At which biaxial strain in the (100) plane does the volume per atom of NbAs (I4_1md) reach 17.48 Å³, within 0.04 Å³? Calculations with HSE06 in the unnamed code answer this. Only the values -2.4, -1.2, 0, +1.2 and +2.4 % can be sampled in the calculations.

The search begins at 0 %, which gives 17.25 Å³.

The value is too low at this point. We moved to +2.4 %, since stretching a crystal usually gives it more volume. The new value is 17.68 Å³.

A straight line through the last two runs reaches the target at about +1.3 %. The nearest available setting is +1.2 %, which gives 17.48 Å³.

This value is close enough to the target. The search is complete after three runs.